We look for a crystal with a surface energy of 1.743 J/m², give or take 0.050 J/m², among 12 films that contain indium. The surface energy is computed for one candidate after another, with r2SCAN+D3(BJ)-ATM in the unnamed code.

For each candidate, the mean nearest-neighbour distance from earlier calculations is as follows.

```
candidate         crystal structure    film  mean nearest-neighbour distance (Å)
InAgSe2(110)                  I-42d   8.6 Å                                 2.56
AlGaIn4As6(010)                  Cm  18.9 Å                                 2.51
ScInN2(11-20)                  P3m1   7.1 Å                                 2.06
In4AsP3(11-20)                 P3m1   8.4 Å                                 2.53
AlInSbAs(11-20)                P3m1  10.9 Å                                 2.54
AlGaInP3(11-20)                P3m1   7.9 Å                                 2.36
GaIn4P5(11-20)                  R3m   4.1 Å                                 2.43
Al2GaInN4(100)                  I-4   9.1 Å                                 1.87
InN(10-10)                 wurtzite   9.2 Å                                 2.09
YScInN3(010)                   Imm2   9.5 Å                                 2.27
In4CdSb4S(11-20)                R3m   9.1 Å                                 2.71
Al3InBAs5(11-20)                R3m   7.9 Å                                 2.34
```

Among films that contain indium, a larger mean nearest-neighbour distance has mostly gone with a lower surface energy in earlier results. We use that to guide the choice.

Our first calculation is for In4AsP3(11-20) and gives 0.695 J/m².

Too low a value calls for a smaller mean nearest-neighbour distance. The candidate YScInN3(010), with 2.27 Å, is calculated next and gives 1.235 J/m².

A linear estimate based on the last two results gives a mean nearest-neighbour distance of roughly 2.03 Å. Among those left, ScInN2(11-20) is closest at 2.06 Å. Its result is 1.757 J/m².

With that, the crystal we were after is found, after three runs.